An in-plane stress of 2.489 GPa, within 0.500 GPa, was sought for Ti12Si4BC (P-62m) by varying the biaxial strain in the (0001) plane. All runs were performed with PBE in Quantum ESPRESSO. Results can be obtained at -1.6, -0.8, +0.8 and +1.6 %, and at no other settings.

The calculation at -0.8 %, the first of the series, gave -2.610 GPa.
Because more stretching needs more tensile stress, a value that is too low indicates on which side the next setting should lie. Accordingly, +0.8 % was tried, with a result of 2.390 GPa.
The target of 2.489 GPa was thus met within the tolerance, and no further runs were made.